Calculations with optB86b-vdW in VASP 6.6.1 were used to find at which biaxial strain in its plane the electron affinity of ZrHfSe2S2 (single layer) came to 5.375 eV, within 0.007 eV. The settings open to the runs were limited to -2, -1, 0, +1 and +2 %.

The first run, at -1 %, gave 5.336 eV. Since the result was too low and a single run did not show the direction, 0 % was tried next. The value there was 5.303 eV. From the last two runs, a linear estimate placed the target near -2.2 %. The closest setting that could be used was -2 %, where the value was 5.371 eV. The result matched the target of 5.375 eV within the tolerance, and no further runs were made.

The runs described above are collected in the table below, in the order in which they were performed.

```
strain (%)  electron affinity (eV)
-1                           5.336
0                            5.303
-2                           5.371
```